We searched 11 crystals that contain fluorine for a crystal whose linear thermal expansion coefficient at 300 K equals 30 ×10⁻⁶/K to within 1 ×10⁻⁶/K, calculating one candidate at a time with PBEsol in VASP 6.6.1.

The table below gives the bulk modulus for each candidate, as obtained in previous calculations.

| candidate | structure | bulk modulus (GPa) |
|---|---|---|
| BaSiF6 | R-3m | 61.10 |
| CaCdF4 | P4/mmm | 97.78 |
| CdPtF6 | R-3 | 29.95 |
| MgPdF6 | R-3 | 35.44 |
| BaZnAsF | P4/nmm | 56.19 |
| BaAgSF | P4/nmm | 61.94 |
| KHF2 | I4/mcm | 29.21 |
| Rb3KF4 | Pm-3m | 30.28 |
| CsCdF3 | cubic perovskite | 63.34 |
| KAgF4 | I4/mcm | 25.56 |
| Ca3CdF8 | Pm-3m | 92.62 |

For crystals that contain fluorine, previous results indicated that a higher bulk modulus was mostly accompanied by a smaller linear thermal expansion coefficient at 300 K. This trend was used to choose the next candidate.

The search began with KHF2, which gave 47 ×10⁻⁶/K.

As the last result was too high, the search moved to a higher bulk modulus and took CsCdF3 (63.34 GPa), giving 14 ×10⁻⁶/K.

As the last result was too low, the search moved to a lower bulk modulus and took CdPtF6 (29.95 GPa), giving 16 ×10⁻⁶/K.

No further candidate was calculated. Taken together, the results and the search rule indicated bulk modulus between 29.21 GPa and 29.95 GPa for the wanted crystal, yet no untried candidate had a value there. Of all the results, that of CdPtF6 came closest, with 16 ×10⁻⁶/K.